Which of 12 crystals of space group P-3m1 has a mean nearest-neighbour distance of 2.977 Å, within 0.030 Å? We calculate the mean nearest-neighbour distance with PET-OMAD-S in UPET, one candidate at a time.

We already know the mean atomic mass of all candidates, as the following table shows.

| candidate | mean atomic mass (u) |
|---|---|
| BaCd2Sb2 | 121 |
| HfSiO4 | 45 |
| SrIn2H2 | 64 |
| Cu2Pt | 107 |
| Sc3C2Cl | 32 |
| Na2W3O9 | 53 |
| BeAl2Rh3 | 62 |
| Ti3Mo3C2N4 | 43 |
| LaSc2N3 | 45 |
| ZrNb2N3 | 53 |
| NbMo3N4 | 55 |
| Hf2AlRu3 | 115 |

We can use what earlier results tell us about crystals of space group P-3m1. In these, the ones with a higher mean atomic mass mostly also have a larger mean nearest-neighbour distance, and this steers the search. We begin with HfSiO4, which gives 1.739 Å. We are too low, which points to a crystal with a higher mean atomic mass. With 121 u, BaCd2Sb2 fits, and it gives 2.992 Å. This is the crystal we were looking for.